Problem: which of the 11 crystals that contain tungsten has a formation energy of −0.623 eV/atom, to within 0.020 eV/atom? The formation energy is calculated with PBE+D3(BJ) in GPAW, one candidate at a time.

The candidates and their mean nearest-neighbour distances, as found in earlier calculations, are given in the table.

| candidate | structure | mean nearest-neighbour distance (Å) |
|---|---|---|
| Nb2W2Se5S3 | Pm | 2.473 |
| WTeS | P-6m2 | 2.569 |
| VW3Se3S5 | P3m1 | 2.424 |
| WSnSe3S | P3m1 | 2.601 |
| WMoSe4 | Pmma | 2.529 |
| TaWSe2S2 | Cm | 2.469 |
| WMoSe4 | C2/m | 2.529 |
| WSe2 | P6_3/mmc | 2.534 |
| VW2MoS8 | Pmm2 | 2.380 |
| W2MoSe3S3 | Cm | 2.447 |
| WMoTe2SeS | Pmn2_1 | 2.546 |

Among crystals that contain tungsten, a larger mean nearest-neighbour distance has mostly gone with a higher formation energy in earlier results, and we use this to choose.

We begin with WMoTe2SeS, which gives −0.473 eV/atom. Above target, so the next candidate has a smaller mean nearest-neighbour distance. This is Nb2W2Se5S3, at 2.473 Å, giving −0.838 eV/atom. Below target, so the next candidate has a larger mean nearest-neighbour distance. This is WMoSe4 (Pmma), at 2.529 Å, giving −0.625 eV/atom. That is close enough to the target, so this crystal is the answer.